For LiAg3Pd2H4 (Amm2), the aim was to find the strain along [100] under uniaxial stress at which the mean nearest-neighbour distance reaches 1.841 Å, to within 0.001 Å. The calculations were made with PBE in VASP. Please keep in mind that the runs are restricted to -1, 0, +1 and +2 %.

The first run, at 0 %, gave 1.837 Å.

Since the value was too low and the direction was not yet known, I made a second run at +2 %, obtaining 1.829 Å.

A linear estimate from the last two runs places the target at about -1.0 %. I ran the nearest available setting, -1 %, and obtained 1.841 Å.

With this result the target is met within the tolerance, after three runs.

The runs described above are listed below in the order in which they were made.

```
strain (%)  mean nearest-neighbour distance (Å)
0                                         1.837
2                                         1.829
-1                                        1.841
```